**Screening crystals of space group P4/mmm by effective hole mass**

The task is to find, among 16 crystals of space group P4/mmm, a crystal with an effective hole mass of 0.68 mₑ, to within 0.09 mₑ. Each candidate is calculated separately with mBJ in VASP. Before the calculations, each structure was relaxed using PBEsol.

Known values of the minimum direct gap from earlier calculations are given for all candidates in the table below.

| candidate | minimum direct gap (eV) |
|---|---|
| ZrSnPb2O6 | 3.505 |
| Ba2ZrSnO6 | 3.829 |
| ScAlN2 | 1.666 |
| CsRbSn2I6 | 0.508 |
| BaZrAl2O6 | 2.997 |
| SrLi4Se2I2 | 2.934 |
| HfSnPb2O6 | 3.681 |
| Sc2BiIO4 | 3.196 |
| Mg6SbPN2 | 1.903 |
| CsRbPb2I6 | 1.794 |
| Mg2HfSnO6 | 3.564 |
| CsAgPb2I6 | 2.359 |
| Ba3HfSn2O9 | 3.507 |
| Lu8Te3SO8 | 2.711 |
| Mg3HfSn2O9 | 3.490 |
| Al2InF9 | 8.865 |

The search is guided by earlier results for crystals of space group P4/mmm: where the minimum direct gap is larger, the effective hole mass is mostly larger too.

For Al2InF9, the first candidate, the calculation gives 3.81 mₑ.

The result exceeds the target. We pick a crystal with a smaller minimum direct gap, ZrSnPb2O6 at 3.505 eV, and obtain 0.63 mₑ.

With this result the target of 0.68 mₑ is met, and the search among the crystals is complete.